Tuning the density of Mg3ZnTe4 (P-43m) by biaxial strain in the (111) plane

We search for the biaxial strain in the (111) plane that brings the density of Mg3ZnTe4 (P-43m) to 3.92 g/cm³ within 0.01 g/cm³, using r2SCAN in the unnamed code. Runs are available at 0, +1.5, +3 and +4.5 % and at no other setting.

Our first run uses 0 % and returns 4.15 g/cm³. It is known that stretching a crystal usually lowers its density. As the present result is too high, the search continues with +1.5 % and finds 4.07 g/cm³. The last two runs define a straight line that hits the target at about +4.3 %. We calculate at the nearest available setting, +4.5 %, which gives 3.92 g/cm³. The value is close enough to the target, so the search concludes after three runs.